Sn2SeS3 (single layer): mean nearest-neighbour distance as a function of share of Sn replaced by Hf

The question is at which share of Sn replaced by Hf the mean nearest-neighbour distance of Sn2SeS3 (single layer) reaches 2.590 Å, within 0.002 Å. Calculations with PET-OMat-S in UPET answer it. Runs are available only at the following settings: 0, 25, 50, 75 and 100 %.

The first run, at 25 %, gives 2.610 Å. The target is lower. With one run only, the way to go is unclear. The next run is at 0 %. It gives 2.623 Å. By a linear estimate, the target lies near 63 %. The next run uses 75 %, which is nearest. It gives 2.582 Å. The last two runs define a straight line. It meets the target at about 60 %. At 50 %, the nearest setting, the value is 2.591 Å. The tolerance is met. The search is complete after four runs.